### The pressure at which ZrB2 (P6/mmm) reaches a target density

For ZrB2 (P6/mmm), the pressure is to be found at which the density comes to 6.37 g/cm³ ± 0.01 g/cm³. Each setting is calculated with PBEsol in VASP 6.6.1. Within this protocol, a run can be made at each of 0, 2.5, 5, 7.5 and 10 GPa, and at no setting outside this list.

A first calculation at 0 GPa returns 6.19 g/cm³.
So far the result is too low. It is known that pressure raises the density. The search therefore continues with 5 GPa, and the calculation returns 6.31 g/cm³.
The last two runs, joined by a straight line, point to roughly 7.5 GPa. The closest setting that can be used is 7.5 GPa, and it yields 6.37 g/cm³.
The deviation from the target is now within the tolerance. The search therefore ends after three runs.